Among 8 crystals with the cubic perovskite structure, one with a longitudinal speed of sound of 8.63 km/s (tolerance 0.10 km/s) is sought. Candidates are calculated one by one using PBE in VASP 6.6.1. The mean nearest-neighbour distance of each candidate is known from earlier calculations and is listed below.

| candidate | mean nearest-neighbour distance (Å) |
|---|---|
| KNiF3 | 2.21 |
| SrHfO3 | 2.24 |
| BaPbO3 | 2.36 |
| GeSiO3 | 1.95 |
| SrPbO3 | 2.32 |
| KCoF3 | 2.22 |
| YTiO3 | 2.10 |
| CsCaH3 | 2.50 |

Among crystals with the cubic perovskite structure, a larger mean nearest-neighbour distance has mostly gone with a lower longitudinal speed of sound in earlier results, and the search uses this to choose the next candidate.

The search begins with YTiO3, for which the result is 7.14 km/s.

The result is too low. GeSiO3, with a smaller mean nearest-neighbour distance (1.95 Å), follows and gives 8.63 km/s.

This crystal meets the target, and no further candidates need to be checked.